This memo tracks a search: for CoNiO2 (R-3m), what biaxial strain in the (11-20) plane brings the in-plane stress to 3.1 GPa within 0.6 GPa? Each run uses PBE in VASP 6.6.1. The choice is restricted to the settings we can actually run, which are -2.4, -1.2, +1.2 and +2.4 %.

Our first run is at -2.4 %. It comes out at -5.0 GPa.

So far the result is too low. We know that more stretching needs more tensile stress, so that points to +1.2 % as the next setting. It gives 3.1 GPa.

Close enough to the target of 3.1 GPa, so we are done after two runs.